This section searches 14 crystals of space group Pm-3m for a transverse speed of sound of 4.48 km/s within 0.10 km/s, calculating one candidate after another with HSE06 in the unnamed code.

For every candidate the mean atomic mass is available in advance:

```
candidate  mean atomic mass (u)
ZrV3C4                     36.5
HfTi3CN3                   47.0
Y3GaO                      70.5
TaV3C4                     47.7
Sc3ZnO                     43.2
Al3InSe4                   64.0
NbV3C4                     36.7
La3ScO                     95.5
Y3AlO                      61.9
Ta3NbB4                    84.9
Y3InO                      79.5
La3InO                    109.5
La3GaO                    100.5
Cd3PbSe4                  107.5
```

Rule from earlier results, limited to crystals of space group Pm-3m: a higher mean atomic mass mostly goes with a lower transverse speed of sound. This rule guides the choice.

The first run, on Y3GaO, yields 3.00 km/s. Too low. Next: Sc3ZnO, with a lower mean atomic mass (43.2 u). Result: 4.42 km/s. With this result the crystal matches the target of 4.48 km/s within the tolerance, and the search stops.